**Finding the biaxial strain in the (110) plane that gives MnGa4 (Im-3m) the right density**

The question is which biaxial strain in the (110) plane gives MnGa4 (Im-3m) a density of 6.81 g/cm³, within a tolerance of 0.01 g/cm³. Each step is a calculation with LDA, carried out in GPAW 26.7.0. Runs are available at -1, 0, +1 and +2 % and at no other settings.

At −1 %, the opening run comes out at 6.90 g/cm³.

So far the result is too high. Physics offers a guide here: stretching a crystal usually lowers its density. Following that hint, the next run uses 0 % and yields 6.81 g/cm³. The result sits close enough to the target to count as a hit, and the search finishes after two runs.